## Setting the Fermi velocity of MgAu (CsCl type) by pressure

Calculations with PBEsol in GPAW are used to locate the pressure at which the Fermi velocity of MgAu (CsCl type) equals 13.586 ×10⁵ m/s to within 0.020 ×10⁵ m/s. Runs are available only at 0, 5, 10 and 15 GPa.

The search starts at 0 GPa, where the value is 13.429 ×10⁵ m/s. A run at one limit of the range gave a value that is too low. The search can only move inward from there. Next comes 5 GPa, with a result of 13.532 ×10⁵ m/s. The step helped but did not suffice. At 15 GPa, further along, the result is 13.697 ×10⁵ m/s. The last two results, joined by a straight line, point to about 8.3 GPa. We run the nearest available setting, 10 GPa, and obtain 13.618 ×10⁵ m/s. The search ends without a match. Results for 5 GPa and 10 GPa, adjacent settings, lie on either side of 13.586 ×10⁵ m/s, both outside the tolerance. The nearest is 10 GPa at 13.618 ×10⁵ m/s. Interpolating linearly gives about 8.1 GPa.